This entry searches for the pressure at which NaLaZr2O6 (Pmm2) has a minimum direct gap of 3.647 eV, within 0.010 eV. All runs use PBE in CP2K 2026.2. Runs are available only at 0, 3, 6 and 9 GPa.

Starting at 0 GPa gives 3.814 eV. The first run used the setting at the end of the range, and its value was too high. Only settings on one side remain. The next run uses 3 GPa and gives 3.719 eV. A linear estimate from the last two runs puts the target at about 5.3 GPa. The next run is at 6 GPa, the nearest setting. Result: 3.646 eV. Result: 6 GPa, with 3.646 eV. This meets the target.